We want to find the pressure at which WMo (R-3m) has a volume per atom of 15.930 Å³, give or take 0.020 Å³. The runs use PBEsol in the unnamed code. The set of settings that can be run is fixed to 0, 3, 6 and 9 GPa.

Running at 3 GPa first, we obtain 15.751 Å³. The current result is too low. It is known that pressure lowers the volume per atom, so the search continues with 0 GPa. This gives 15.922 Å³. Since the value is within the tolerance, the workflow stops at this point.